The question is which of 10 crystals of three elements has a minimum optical phonon frequency within 4.00 cm⁻¹ of 201.61 cm⁻¹. Calculations with SevenNet-0+D3(BJ) in SevenNet 0.13.0 are made for one candidate after another. Earlier calculations give the bulk modulus of every candidate. These values are collected in the table below.

```
candidate,structure,bulk modulus (GPa)
LuIn3O6,R3,155.5
Al3Ga4As7,P1,68.4
MgNb2O6,P2/c,90.7
Mg4TeSe3,P3m1,47.8
YTaO4,P2_1,159.1
RbKS,P4/nmm,19.3
ScNbAs2,P-6m2,114.7
TiNiGe,half-Heusler,161.3
In4Se3S,P3m1,34.3
MgSn5O6,P4mm,24.8
```

Earlier results for crystals of three elements show that those with a higher bulk modulus mostly have a higher minimum optical phonon frequency. This guides the choice of candidates.

The first calculation is for RbKS. It yields a minimum optical phonon frequency of 51.08 cm⁻¹. Being below the target, this calls for a candidate with a higher bulk modulus. TiNiGe, at 161.3 GPa, gives 199.76 cm⁻¹. The result meets the target of 201.61 cm⁻¹ within the tolerance. This crystal is the one sought, and the search ends after two runs.